Which pressure gives LaSb (rock salt) the wanted lattice parameter a

Target: a lattice parameter a of 6.5422 Å for LaSb (rock salt), within 0.0040 Å. The pressure is varied. Runs use r2SCAN in VASP 6.6.1. Runs are available only at 0, 0.5, 1 and 2 GPa.

Run 1 at 0 GPa gives 6.5607 Å. The value so far is too high. Since pressure usually shortens the lattice parameters, the next setting is 0.5 GPa. It gives 6.5412 Å. This is within the tolerance. The search ends. By interpolation between runs, the setting for exactly 6.5422 Å is about 0.474 GPa.